This search looks among 9 crystals of three elements for an elastic constant C11 of 75.64 GPa within 7.00 GPa. Each candidate is calculated in turn with PET-OMat-S in UPET. From earlier calculations, mean nearest-neighbour distance is already known for each candidate:

| candidate | structure | mean nearest-neighbour distance (Å) |
|---|---|---|
| Ni3AgN | Pm-3m | 2.068 |
| Al3Ni2Ru | P4/mmm | 2.527 |
| GaFe2Co | P4/mmm | 2.535 |
| ZrVC2 | P-6m2 | 2.137 |
| LiMgBi | P4/nmm | 2.917 |
| SrZn3Ga | I4mm | 2.750 |
| CoRu3Si8 | Pm-3m | 2.372 |
| Li6ZnAg | R-3m | 2.773 |
| Ni2PdPt | I-4m2 | 2.634 |

For crystals of three elements, earlier results indicate that elastic constant C11 mostly falls where mean nearest-neighbour distance is larger. The search uses this to pick candidates.

A first calculation on LiMgBi yields 60.21 GPa.

Since the result is too low, Li6ZnAg is chosen next for its smaller mean nearest-neighbour distance of 2.773 Å, and it gives 42.19 GPa.

This moved away from the target. Clearly mean nearest-neighbour distance is not the only factor, as Li6ZnAg shows, and the search continues. Since the result is too low, Ni2PdPt is chosen next for its smaller mean nearest-neighbour distance of 2.634 Å, and it gives 239.71 GPa.

Next, SrZn3Ga is chosen, since its mean nearest-neighbour distance of 2.750 Å lies nearest to the 2.749 Å given by a straight line through the last two results. It gives 78.57 GPa.

With this result the crystal that was looked for has been found.